Calculations with PET-OMAD-S, done in UPET 0.3.1, are used to find the biaxial strain in the (001) plane at which the density of Cu3Ag3SnSb (Pmm2) comes to 9.62 g/cm³, within a tolerance of 0.01 g/cm³. For reference, the available settings are -1, 0, +1 and +2 %, and no others.

The search starts at 0 %, with a result of 9.56 g/cm³. The value so far is too low. Since stretching a crystal usually lowers its density, the next run moves to -1 %, which gives 9.62 g/cm³. The result meets the target within the tolerance, which ends the search after two runs.